Selecting one of the crystals of space group C2 by its longitudinal speed of sound

Calculations with SevenNet-l3i5 in SevenNet 0.13.0 are run on 14 crystals of space group C2, one after the other, until one has a longitudinal speed of sound of 7.2 km/s within 0.2 km/s. The mean nearest-neighbour distance of each candidate is known from earlier calculations:

| candidate | mean nearest-neighbour distance (Å) |
|---|---|
| AlInHgTe2Se2 | 2.584 |
| LaScSi2O7 | 1.749 |
| K6TaNbO16 | 1.861 |
| TiGe2O6 | 1.764 |
| In2CdTe2Se2 | 2.715 |
| HfSi2Ge2Sn3O16 | 1.796 |
| Mg3Si2GeP6 | 2.339 |
| TaNb5Al4Mo6 | 2.615 |
| Ga3In2As5 | 2.532 |
| Mg2SiSnN4 | 1.909 |
| Cs2AlGaS4 | 2.641 |
| LuYTa2O8 | 1.974 |
| Lu2TaNbO8 | 1.969 |
| YAlSi2O7 | 1.714 |

For crystals of space group C2, a larger mean nearest-neighbour distance mostly goes with a lower longitudinal speed of sound. The choice of candidate follows this.

The first candidate is AlInHgTe2Se2. Its longitudinal speed of sound comes out at 2.8 km/s. To bring the value up, a crystal with a smaller mean nearest-neighbour distance is chosen. This is YAlSi2O7 (1.714 Å), which gives 8.0 km/s. A straight line through the last two results puts the target at a mean nearest-neighbour distance of about 1.848 Å. Of those left, K6TaNbO16 is nearest, with 1.861 Å. It gives 3.8 km/s. A linear estimate from the last two results gives a mean nearest-neighbour distance of about 1.742 Å. The closest remaining candidate is LaScSi2O7 (1.749 Å), which gives 7.1 km/s. This meets the target of 7.2 km/s. The search ends here.